I wanted to find which of 11 crystals that contain ruthenium has a volume per atom of 15.210 Å³, within 0.200 Å³, calculating the volume per atom for one candidate at a time with SCAN in VASP 6.6.1. The table below lists the mean atomic mass of each candidate, which was already known.

| candidate | structure | mean atomic mass (u) |
|---|---|---|
| TiRu2W | P4/mmm | 108.5 |
| TaRuC2 | P4/mmm | 76.5 |
| RuWO4 | P-42_1m | 58.2 |
| IrRu | P-3m1 | 146.6 |
| AgRu | WC type | 104.5 |
| RhRu3 | Cu3Au type | 101.5 |
| Hf2RuWN4 | Pmmm | 87.2 |
| Ni2RuSn | Heusler | 84.3 |
| NbRu | CsCl type | 97.0 |
| ScRu2 | P6_3/mmc | 82.4 |
| TiNbRuN3 | P3m1 | 47.3 |

For crystals that contain ruthenium, earlier results show that a higher mean atomic mass mostly goes with a larger volume per atom, and I choose the next candidate on that basis.

1. My first calculation was for RhRu3. It gave 13.227 Å³.
2. Since the value falls short of the target, I took AgRu, whose mean atomic mass is higher at 104.5 u. The result was 15.342 Å³.

This is the crystal the search was meant to find, and no further candidates need checking.